Among 9 crystals that contain bismuth, I am looking for one with a formation energy of -0.293 eV/atom, within 0.070 eV/atom. I calculate the formation energy one candidate at a time with PBEsol in VASP 6.6.1.

The mean atomic mass of each candidate is already known and is listed below.

| candidate | structure | mean atomic mass (u) |
|---|---|---|
| LaScAl4Bi2O12 | P-42m | 45.09 |
| Al2BiSb | Pm | 96.18 |
| GaIn3Bi2Sb2 | Cm | 134.46 |
| SrAg4BiSb | R3m | 121.41 |
| InAu4Bi | P-6m2 | 185.28 |
| Na3Bi2 | C2/c | 97.39 |
| TiFeBi2O6 | R-3 | 61.77 |
| Cd2Bi | P6_3/mmc | 144.60 |
| LaPbBi2 | P4/mmm | 191.02 |

Among crystals that contain bismuth, earlier results show that a higher mean atomic mass mostly goes with a higher formation energy. I let this guide which candidate to try.

I started with GaIn3Bi2Sb2. Its formation energy comes out as -0.003 eV/atom.

The value is above the target. I therefore chose SrAg4BiSb, with its lower mean atomic mass of 121.41 u, and got -0.263 eV/atom.

I therefore ended the search here, since this is the crystal I set out to find.